### Ge2As2Te5 (P-3m1): biaxial strain in the (0001) plane needed for a given band gap

At which biaxial strain in the (0001) plane does Ge2As2Te5 (P-3m1) have a band gap of 0.153 eV? Tolerance 0.010 eV. Runs use LDA in FLEUR MaX-R8.1. Crystal structures: relaxed with rVV10 first. The values here were calculated on those. The available settings are -1.2, 0, +1.2 and +2.4 %. Nothing in between can be run.

Run 1, at 0 %, gives 0.302 eV.

Too high. Probe at -1.2 % to find the direction. It gives 0.402 eV.

Last step made it worse. Reversed to +1.2 %. Value: 0.218 eV.

A line through the last two points hits the target near +2.0 %. Closest option is +2.4 %. Got 0.154 eV.

That is within the tolerance. We stop here.